### Finding the thickness of a film with (001) faces that gives KNaTe (Pnma) a chosen mean nearest-neighbour distance

For KNaTe (Pnma), we look for the thickness of a film with (001) faces that gives a mean nearest-neighbour distance of 3.2412 Å, to within 0.0050 Å. Each run is a BLYP calculation in SIESTA. We can carry out runs at 4.7, 9.4, 14.1 and 18.8 Å and at no other settings.

At 9.4 Å, the starting point, the result is 3.2067 Å.
This is too low, and a single run does not tell us which way to go. A second run at 14.1 Å gives 3.2434 Å.
This meets the tolerance, and no further runs are needed.